The search covers 9 crystals of space group Cc, looking for an effective electron mass of 0.332 mₑ within 0.020 mₑ. I calculated the effective electron mass for one candidate at a time, with PBEsol in GPAW. From earlier calculations, the minimum direct gap of each candidate is already known:

```
candidate  minimum direct gap (eV)
SiGeP2O                       1.20
SiGeAs2O                      0.93
HfGeN2O                       3.35
BaSeS                         0.99
BaTeSe                        0.47
Hf2SiN4                       2.37
Ga2Se3                        1.04
SiGeO4                        4.40
AlCuSeS                       1.30
```

The choice is guided by earlier results for crystals of space group Cc: in those, a larger minimum direct gap mostly came with a larger effective electron mass.

The search begins with Hf2SiN4. Its effective electron mass is 1.298 mₑ. The result is above the target. I therefore moved to a crystal with a smaller minimum direct gap, namely SiGeAs2O (0.93 eV), which gives 0.339 mₑ. That does it: SiGeAs2O gives 0.339 mₑ, within range of 0.332 mₑ, after two runs in total.